One candidate at a time, the change in volume per atom is calculated with rev-vdW-DF2 in VASP until one of 12 chlorine-doped crystals that contain selenium gives -2.6 % within 0.1 %. Earlier calculations give the following distance to the site's neighbours for the candidates.

```json
[
  {"candidate": "Hf2TaSe6", "crystal structure": "P-3m1", "defect": "Cl-doped, cell of 36 atoms", "mean distance to neighbours (Å)": 2.77},
  {"candidate": "NbW3SeS7", "crystal structure": "P3m1", "defect": "Cl-doped, cell of 36 atoms", "mean distance to neighbours (Å)": 2.52},
  {"candidate": "TaSnSe2S2", "crystal structure": "Pm", "defect": "Cl-doped, cell of 24 atoms", "mean distance to neighbours (Å)": 2.78},
  {"candidate": "HfTiTe2Se2", "crystal structure": "Pm", "defect": "Cl-doped, cell of 24 atoms", "mean distance to neighbours (Å)": 2.63},
  {"candidate": "WMoTe2Se2", "crystal structure": "P3m1", "defect": "Cl-doped, cell of 24 atoms", "mean distance to neighbours (Å)": 2.52},
  {"candidate": "WMo3Se3S5", "crystal structure": "Pm", "defect": "Cl-doped, cell of 24 atoms", "mean distance to neighbours (Å)": 2.53},
  {"candidate": "ZrHf3Se5S3", "crystal structure": "Cm", "defect": "Cl-doped, cell of 24 atoms", "mean distance to neighbours (Å)": 2.66},
  {"candidate": "GeSb2Se4", "crystal structure": "R3m", "defect": "Cl-doped, cell of 28 atoms", "mean distance to neighbours (Å)": 2.88},
  {"candidate": "WMoTe2SeS", "crystal structure": "P3m1", "defect": "Cl-doped, cell of 24 atoms", "mean distance to neighbours (Å)": 2.51},
  {"candidate": "Pt2TeSeS2", "crystal structure": "P3m1", "defect": "Cl-doped, cell of 24 atoms", "mean distance to neighbours (Å)": 2.57},
  {"candidate": "TaMoTe2Se2", "crystal structure": "P-6m2", "defect": "Cl-doped, cell of 24 atoms", "mean distance to neighbours (Å)": 2.48},
  {"candidate": "BiSbTeSe2", "crystal structure": "Cm", "defect": "Cl-doped, cell of 30 atoms", "mean distance to neighbours (Å)": 2.96}
]
```

For chlorine-doped crystals that contain selenium, distance to the site's neighbours and change in volume per atom have mostly risen together in earlier results: a larger distance to the site's neighbours, a larger change in volume per atom. Candidates are picked accordingly. First candidate: Cl-doped NbW3SeS7, with a change in volume per atom of 0.1 %. A smaller distance to the site's neighbours should lower the result. Candidate Cl-doped TaMoTe2Se2 (2.48 Å) gives -2.6 %. The target was -2.6 %, and this crystal meets it. Search stopped after two runs.